At which biaxial strain in the (111) plane does the density of MgCr4NiO8 (F-43m) come to 4.653 g/cm³, within 0.010 g/cm³? We answer this with rigid-ion Morse calculations in LAMMPS. Runs are available at 0, +1.2, +2.4 and +3.6 % and at no other setting.

At +2.4 %, the first calculation yields 4.591 g/cm³. It is known that stretching a crystal usually lowers its density. As the present result is too low, the search continues with +1.2 % and finds 4.655 g/cm³. The value is close enough to the target, so the search concludes after two runs. An interpolation between the runs places exactly 4.653 g/cm³ at about +1.24 %.